Screening crystals of space group P4/mbm that contain oxygen for a target band gap

Which of 8 crystals of space group P4/mbm that contain oxygen has a band gap of 3.7 eV, within 0.1 eV? The band gap is calculated for one candidate at a time with PBE in GPAW.

Known values of volume per atom, from earlier calculations, are collected in the table below for all candidates.

```
candidate  volume per atom (Å³)
NaSbO3                   11.922
LiTaO3                   11.633
LiNbO3                   11.482
SrHfO3                   14.094
NaTaO3                   12.280
Sr2TiSnO6                12.921
NaNbO3                   12.147
Sr2HfSnO6                13.855
```

Among crystals of space group P4/mbm that contain oxygen, a larger volume per atom has mostly gone with a larger band gap in earlier results, and the search uses this as a guide.

The first candidate is Sr2TiSnO6, with a band gap of 2.0 eV. The next candidate, SrHfO3, has a larger volume per atom (14.094 Å³), as the last result was too low. It gives 3.7 eV. Since the result falls within the tolerance of the target, this crystal is the answer and the search ends.